## Selecting from crystals of space group Cm by bulk modulus

Among 9 crystals of space group Cm, the aim is a bulk modulus of 63.4 GPa within 4.0 GPa. Candidates are calculated one after another with SevenNet-l3i5 in SevenNet.

Known values of volume per atom, from earlier calculations, are collected in the table below for all candidates.

```json
[
  {"candidate": "TaV3P4", "volume per atom (Å³)": 14.3},
  {"candidate": "Mg2Cd2SeS3", "volume per atom (Å³)": 25.6},
  {"candidate": "Al2Ga2GeO8", "volume per atom (Å³)": 10.8},
  {"candidate": "Ti7NiSi8", "volume per atom (Å³)": 14.7},
  {"candidate": "MgZnO2", "volume per atom (Å³)": 12.3},
  {"candidate": "Ga2In4As5P", "volume per atom (Å³)": 27.1},
  {"candidate": "AlGa4Sb2As3", "volume per atom (Å³)": 26.0},
  {"candidate": "YGa2InO6", "volume per atom (Å³)": 12.8},
  {"candidate": "Si3Ge3Sn2", "volume per atom (Å³)": 25.0}
]
```

Guiding the choice is a trend seen in earlier results for crystals of space group Cm: a larger volume per atom mostly goes with a lower bulk modulus.

The first candidate is Ti7NiSi8, with a bulk modulus of 144.5 GPa.

Since the result is too high, the next candidate has a larger volume per atom. AlGa4Sb2As3, with 26.0 Å³, gives 51.8 GPa.

According to a straight line through the last two results, the target corresponds to a volume per atom near 24.6 Å³. Si3Ge3Sn2, whose volume per atom of 25.0 Å³ is closest among those left, yields 62.9 GPa.

The target of 63.4 GPa is met within the tolerance by this crystal, and no further candidates are needed.